### Looking for the right density among crystals that contain sodium

The question is which of 15 crystals that contain sodium reaches a density of 7.6 g/cm³, give or take 0.1 g/cm³. Each candidate gets its own PET-OMat-S calculation in UPET.

For guidance, this is the known mean atomic mass of each candidate:

| candidate | mean atomic mass (u) |
|---|---|
| NaLiGe2 (C2/c) | 44 |
| NaLiAl2Se4 (C222_1) | 50 |
| Na4MnNiCl8 (P2/m) | 35 |
| Na2IBr (P4/mmm) | 63 |
| Na2PC2N (Pmm2) | 19 |
| NaInSe2 (R-3m) | 74 |
| Na3P (ReO3 type) | 25 |
| Na2Re2AsP (P4mm) | 87 |
| NaLiTaNbSe6 (Amm2) | 78 |
| Na2PdGeO4 (P-3m1) | 36 |
| NaAlO2 (R-3m) | 20 |
| Na3SbSe3S (R3m) | 57 |
| NaGa4 (I4/mmm) | 60 |
| BaNa2IN (P4/mmm) | 65 |
| Na3AsS4 (I-43m) | 34 |

For crystals that contain sodium, a higher mean atomic mass has mostly gone with a higher density in earlier results, so that's a useful guide here. First up is NaLiAl2Se4: 3.1 g/cm³. This is too low. A crystal with a higher mean atomic mass is next. This is NaLiTaNbSe6, with a mean atomic mass of 78 u. It gives 3.6 g/cm³. Since the result is below the target, we pick Na2Re2AsP with its higher mean atomic mass of 87 u. That gives 7.6 g/cm³. Na2Re2AsP comes out at 7.6 g/cm³, within range of 7.6 g/cm³. We're done after three runs.